# Tuning the volume per atom of Ca4ZnO5 (I4/mmm) by strain along [001] under uniaxial stress

The question addressed is which strain along [001] under uniaxial stress gives Ca4ZnO5 (I4/mmm) a volume per atom of 13.34 Å³ to within 0.02 Å³. The answer comes from a series of PBE calculations in VASP 6.6.1. Runs are possible only at the following settings: -3, -1.5, 0, +1.5 and +3 %.

A first calculation at +3 % yields 13.66 Å³. It is known that stretching a crystal usually gives it more volume. With the value so far too high, the workflow continues on the side this indicates and calculates +1.5 %, which yields 13.55 Å³. A straight line through the last two runs reaches the target at about -1.4 %. The nearest available setting is -1.5 %, which gives 13.35 Å³. Since the result falls inside the tolerance, the search is complete after three runs.